SrIr2 (cubic Laves): finding the biaxial strain in the (001) plane that gives the wanted volume per atom

I wanted the biaxial strain in the (001) plane at which SrIr2 (cubic Laves) has a volume per atom of 19.358 Å³, to within 0.050 Å³. To find it, I ran PET-MAD-S 1.6 in UPET. Runs are possible at -3, -1.5, 0, +1.5 and +3 % and at no other settings.

First run: 0 %, result 19.089 Å³.

The result so far is too low. Since stretching a crystal usually gives it more volume, I moved to +1.5 %, which gives 19.347 Å³. The target of 19.358 Å³ is met within the tolerance, and the search stops.